We want to find the share of Fe replaced by Cu at which Fe6NiPt (P-6m2) has a maximum atomic spin moment of 2.751 μB, allowing 0.008 μB either way. Each run is a calculation with PBEsol in SIESTA 5.4.2. The geometry of each crystal comes from an earlier relaxation with r2SCAN, a separate method. Runs are available at 0, 33.3, 66.7 and 83.3 % and at no other settings.

We start at 0 % and get 2.726 μB. The value from the first run, made at the end of the range, is too low. The remaining settings all lie on one side, so 66.7 % comes next. It yields 2.985 μB. With the target between the runs at 0 % and 66.7 %, the natural next step is 33.3 %. There we obtain 2.746 μB. That is within the tolerance, and no further runs are needed. For the exact value of 2.751 μB, interpolation between the runs suggests about 34.0 %.